Setting the biaxial strain in the (111) plane to obtain a given strain normal to the plane for GaAs (zinc blende)

Using GFN1-xTB in tblite, we determine the biaxial strain in the (111) plane at which GaAs (zinc blende) attains a strain normal to the plane of -1.71 %, to within 0.20 %. We compute this quantity only at -3, -1.5, +1.5 and +3 %.

The first run, at -3 %, gives 1.74 %. The value so far is too high. Since a crystal that is stretched in a plane usually gets thinner across it, the next run uses -1.5 %, which gives 0.84 %.

The straight line through the two most recent points crosses the target at roughly +2.8 %. Running at +3 %, as close as the settings allow, gives -1.76 %. This result lies within the tolerance, and the search ends.